Aim: the pressure that brings the density of MoN (NiAs type) to 9.20 g/cm³, within 0.01 g/cm³. Method: PET-OMat-S in UPET 0.3.1. The protocol allows runs at 0, 2.5, 5, 7.5 and 10 GPa and at no other settings.

My first calculation is at 0 GPa, with a result of 9.09 g/cm³.

So far the value is too low. It is known that pressure raises the density. I therefore choose 5 GPa as the next setting and obtain 9.22 g/cm³.

Between 0 GPa and 5 GPa the target is crossed, so I choose 2.5 GPa next. The result is 9.16 g/cm³.

No available setting meets the tolerance. The target of 9.20 g/cm³ lies between the results for 2.5 GPa and 5 GPa, which are neighbouring settings, but neither result is close enough. The closer of the two is 5 GPa, at 9.22 g/cm³. A straight line between the two results reaches 9.20 g/cm³ at about 4.2 GPa.